## Finding the thickness of a film with (0001) faces that gives In (P6_3/mmc) a chosen work function

The thickness of a film with (0001) faces is adjusted until the work function of In (P6_3/mmc) lies within 0.01 eV of 3.94 eV. Each run uses PBE as implemented in Quantum ESPRESSO. The search is restricted to 5.5, 8.3, 13.8 and 19.4 Å, since runs are possible at these settings alone.

A first calculation is made at 8.3 Å. It yields 3.91 eV. The value falls short of the target. A second setting, 13.8 Å, is tried to see how the result responds. It gives 3.86 eV. The change led away from the target. Reversing direction, the next run is at 5.5 Å. It gives 3.93 eV. This result lies within the tolerance, so the search ends here.